The band gap of KLiSe (P4/nmm) depends on the share of Se replaced by S. We look for the share of Se replaced by S at which it equals 3.60 eV, within 0.03 eV. All runs use HSE06@PBE in GPAW 26.7.0. The geometries used here come from an earlier relaxation with PBEsol. Runs are possible only at the settings 0, 25, 50, 75 and 100 %.

The first run is at 100 %. It gives 4.26 eV. The first setting lies at the end of the range. Its value is too high. So the search continues on the one side that is left, with 75 %. This gives 4.06 eV. A straight line through the last two runs reaches the target at about 18 %. The nearest available setting is 25 %. It gives 3.72 eV. We draw a straight line through the last two results. It meets the target near 7 %. We run at 0 %, the closest setting, and get 3.59 eV. This is within the tolerance. The search ends here.